This part concerns TaNbO5 (Pm). Using PBEsol calculations in SIESTA, I search for the biaxial strain in the (001) plane at which its band gap is 2.037 eV, give or take 0.030 eV. Runs are possible only at -2, -1, 0, +1 and +2 %, so the answer has to come from these settings.

I started at −1 %, which gives 1.926 eV. This is too low. One run does not tell me which direction to go, so I made a second run at 0 %, which gives 1.630 eV. The last step went the wrong way, so I went to −2 % on the other side. It gives 2.017 eV. Since this is within the tolerance, no further runs were needed.

Below is the full list of my runs up to this point, given in the order I ran them.

| strain (%) | band gap (eV) |
|---|---|
| −1 | 1.926 |
| 0 | 1.630 |
| −2 | 2.017 |